Which of 11 crystals of four elements has an effective electron mass of 0.373 mₑ, within 0.020 mₑ? The effective electron mass is calculated with r2SCAN+D3(BJ) in GPAW, one candidate at a time. Structural relaxation preceded these calculations and was carried out with PBEsol. The table lists the band gap of the candidates, as obtained in earlier calculations.

| candidate | structure | band gap (eV) |
|---|---|---|
| Li2AlGaTe4 | I-4 | 2.0 |
| Ga3InCd2O8 | R-3m | 1.9 |
| Ga6SbAs3P2 | Cm | 0.7 |
| Li2ZnSnS4 | I-42m | 2.3 |
| BaSrGa4Te8 | C2 | 0.4 |
| LiMgAlF6 | P312 | 8.8 |
| CdPbSeS | R3m | 0.9 |
| InBAsP | Pmn2_1 | 0.4 |
| CdHgSeS | P3m1 | 0.3 |
| Al2Ga3In3As8 | Pm | 0.7 |
| RbLaSn2O6 | P4/mmm | 2.1 |

As a guide, earlier data on crystals of four elements show that the effective electron mass is mostly larger for those whose band gap is larger.

First, Al2Ga3In3As8 is calculated. Its effective electron mass is 0.067 mₑ. Too low. Moving to a larger band gap, the next candidate is Li2ZnSnS4 (2.3 eV), with a result of 0.290 mₑ. This is below the target, so the next candidate has a larger band gap: LiMgAlF6, with a band gap of 8.8 eV. It gives 0.565 mₑ. Outcome of the screening: no match. Expected range of band gap, from the results and the search rule: 2.3 eV to 8.8 eV. Untried candidates in that range: none. Closest computed value: 0.290 mₑ, for Li2ZnSnS4.